Search among crystals with the Heusler structure for a set volume per atom

This memo tracks a search over 15 crystals with the Heusler structure. Target volume per atom: 16.8 Å³, within 0.2 Å³. Runs use PBE in the unnamed plane-wave code, one crystal at a time.

Candidates and their known mean atomic mass:

```
candidate  mean atomic mass (u)
Zn2AgAu                   108.9
ZnCu2Ag                    75.1
LiTa2Mo                   116.2
Ta2GaMo                   131.9
LaInAg2                   117.4
TiZnIr2                   124.4
TiNbMo2                    83.2
MnCo2Ge                    61.4
Zn2AuPd                   108.5
FeCo2Si                    50.4
MnInNi2                    71.8
MnGaCo2                    60.6
Al2FeCo                    42.2
LiAl2Co                    30.0
Al2RhRu                    64.5
```

Earlier results on crystals with the Heusler structure are used here. In that group, the volume per atom is mostly larger where the mean atomic mass is higher.

1. Zn2AgAu is calculated first and gives 16.1 Å³.
2. The result is below target. We move to a higher mean atomic mass and pick LiTa2Mo (116.2 u). Result: 16.4 Å³.
3. A straight line through the last two results puts the target at a mean atomic mass of about 125.9 u. Of those left, TiZnIr2 comes nearest (124.4 u). It gives 14.4 Å³.
4. The result for TiZnIr2 moved away from the target, against the rule of thumb. The mean atomic mass does not decide alone. The search continues. Since the last result is too low, Ta2GaMo is chosen next for its higher mean atomic mass of 131.9 u. The calculation gives 16.8 Å³.

The target was 16.8 Å³. This crystal meets it, so the search stops.